**Search over strain along [1-100] under uniaxial stress for a chosen volume per atom of GaAlP2 (R3m)**

Question: at which strain along [1-100] under uniaxial stress does the volume per atom of GaAlP2 (R3m) reach 20.548 Å³, within 0.030 Å³? Answered with PBE calculations in VASP. Calculations can be done at -3, -1.5, 0, +1.5 and +3 % only.

Starting at 0 %, the result is 20.863 Å³.

The last result is too high, and stretching a crystal usually gives it more volume. The next run therefore uses -3 % and gives 20.532 Å³. That is near enough to 20.548 Å³, so the search ends after two runs.